**Which of the crystals of space group Pm has the wanted Young's modulus**

This search goes through 12 crystals of space group Pm to find one with a Young's modulus of 33 GPa, within 3 GPa. Candidates are calculated one by one with MACE-MPA-0+D3(BJ), using MACE 0.3.16.

The table below lists the mean nearest-neighbour distance for each candidate. These values come from earlier calculations.

\begin{tabular}{lr}
\hline
candidate & mean nearest-neighbour distance (Å) \\
\hline
Bi2Sb2Te5S & 2.94 \\
Zn2CdHgSe4 & 2.51 \\
SiGeSnN4 & 1.85 \\
In4TeSe2S & 2.64 \\
Bi2TeSeS & 2.89 \\
GaIn7Te4Se4 & 2.69 \\
AlGa2InSbP3 & 2.42 \\
Bi4Sb4TeSe5S6 & 2.82 \\
HfZnAl2N4 & 1.92 \\
Sb2Te2Se & 2.95 \\
LiInBiSb7Te14 & 3.00 \\
Zn5HgS6 & 2.34 \\
\hline
\end{tabular}

The choice is guided by earlier results for crystals of space group Pm. In these, the crystals with a larger mean nearest-neighbour distance mostly have a lower Young's modulus. We start with Zn5HgS6, which gives 70 GPa. This is too high, so the next candidate should have a larger mean nearest-neighbour distance. We take In4TeSe2S, whose mean nearest-neighbour distance is 2.64 Å. It gives 33 GPa. This matches the target of 33 GPa within the tolerance, so this crystal is the one we are looking for.